To find a crystal with a gap between filled and empty levels of 0.29 eV within 0.03 eV among 15 sulfur-doped crystals that contain selenium, candidates are calculated one after another with PBE+D3(BJ) in VASP.

Values of the distance to the site's neighbours, known from earlier calculations, are given for each candidate in the table below.

| candidate | crystal structure | defect | mean distance to neighbours (Å) |
|---|---|---|---|
| BiSb3Te3Se3 | R3m | S-doped, cell of 30 atoms | 2.70 |
| WMoSe4 | Pmma | S-doped, cell of 24 atoms | 2.41 |
| HfSnSe4 | P-3m1 | S-doped, cell of 24 atoms | 2.55 |
| BiSbTe2Se | R3m | S-doped, cell of 35 atoms | 2.98 |
| Sb4Te3Se3 | P-1 | S-doped, cell of 30 atoms | 2.95 |
| ZrHfSe4 | P-3m1 | S-doped, cell of 36 atoms | 2.54 |
| MoSe2 | P6_3/mmc | S-doped, cell of 24 atoms | 2.40 |
| Ga4TeSe3 | P3m1 | S-doped, cell of 32 atoms | 2.40 |
| Se | P3_221 | S-doped, cell of 27 atoms | 2.28 |
| Ga2InSe3 | P3m1 | S-doped, cell of 36 atoms | 2.39 |
| Bi3Sb3Te5Se4 | Cm | S-doped, cell of 30 atoms | 3.02 |
| Sc2BiSbTe2Se4 | P1 | S-doped, cell of 30 atoms | 2.67 |
| BiSbSe2Br2 | P2_1/m | S-doped, cell of 24 atoms | 2.62 |
| WMo3TeSe7 | Cm | S-doped, cell of 24 atoms | 2.41 |
| Bi4Se3 | R-3m | S-doped, cell of 28 atoms | 2.79 |

The choice is guided by earlier results for sulfur-doped crystals that contain selenium: in these, a larger distance to the site's neighbours mostly comes with a smaller gap between filled and empty levels.

Calculation starts with S-doped MoSe2, whose gap between filled and empty levels comes out at 0.72 eV.

The value is too high, which points to a larger distance to the site's neighbours. The next candidate, S-doped BiSb3Te3Se3 at 2.70 Å, gives 0.29 eV.

This is the crystal that matches 0.29 eV, found after two runs.